We now use SIESTA and PBEsol+D3 to find out at what pressure the density of SiGeO4 (Cmmm) comes to 5.289 g/cm³, allowing a tolerance of 0.006 g/cm³. We are limited to a fixed set of settings here, namely 0, 1.5, 3 and 6 GPa, so no other values can be chosen.

Starting at 0 GPa, we obtain 5.255 g/cm³.
With the value currently too low, we can use the fact that pressure raises the density. This points us to 1.5 GPa, which gives 5.286 g/cm³.
That falls within the tolerance, and the search is complete.